Among 10 films with (010) faces, which one has an ionisation energy of 3.772 eV, within 0.100 eV? Calculations with LDA in VASP 6.6.1 check one candidate at a time. Earlier calculations give the band gap of each candidate. The table lists them.

| candidate | crystal structure | film | band gap (eV) |
|---|---|---|---|
| Sc2TiSiO7(010) | Cm | 8.6 Å | 3.9 |
| TiO2(010) | Pnma | 5.5 Å | 3.5 |
| ZnCdHgS3(010) | Imm2 | 4.0 Å | 1.7 |
| LuScAlN3(010) | Imm2 | 9.0 Å | 0.4 |
| Pb2SeS(010) | C2/m | 8.4 Å | 1.0 |
| Zn2CdHg2Te5(010) | Cm | 8.8 Å | 1.1 |
| TiSiO4(010) | Cmmm | 15.6 Å | 0.8 |
| Si2Ge3Sn(010) | Imm2 | 6.0 Å, H-capped | 0.9 |
| YTaO4(010) | P2/c | 5.4 Å | 4.7 |
| Mg4CdO5(010) | Immm | 8.6 Å | 2.3 |

Earlier results for films with (010) faces help here. In these, the ionisation energy is mostly higher when the band gap is larger. TiSiO4(010) is calculated first. Its ionisation energy is 7.820 eV. That is too high. So a crystal with a smaller band gap is next: LuScAlN3(010), with 0.4 eV. It gives 3.800 eV. This is the crystal we were looking for.